Starting from 11 crystals that contain iridium, candidates were calculated one by one with LDA in FLEUR to find one with a density of states near the Fermi level of 0.95 states/eV per atom, within 0.03 states/eV per atom. Relaxed structures were taken from prior PBEsol calculations. The mean atomic mass was available for all candidates before the search and is shown in the following table.

| candidate | structure | mean atomic mass (u) |
|---|---|---|
| Co3NiIr2 | C2/m | 103.3 |
| Zr4Cu3Ir | P4/mmm | 93.5 |
| Cu2IrReN6 | R-3 | 59.0 |
| IrMo3 | Pm-3n | 120.0 |
| LiAuIr2O6 | R3 | 68.4 |
| PdIr | R-3m | 149.3 |
| Pd3Ir3Si2Ge | P-6 | 113.9 |
| AgIrRu2 | C2/m | 125.6 |
| Al2CoIr | P4/mmm | 76.3 |
| CoNiIrW | Pmmm | 123.4 |
| Zr3Al3PdIr2 | P-62m | 93.9 |

In earlier results for crystals that contain iridium, those with a higher mean atomic mass mostly also had a higher density of states near the Fermi level, and this trend guided the search. LiAuIr2O6 was taken as the first candidate. Its density of states near the Fermi level was 0.62 states/eV per atom. To raise the value, a higher mean atomic mass was needed. Zr4Cu3Ir, with a mean atomic mass of 93.5 u, came next and gave 0.96 states/eV per atom. With this, the crystal matching 0.95 states/eV per atom had been found, after two runs.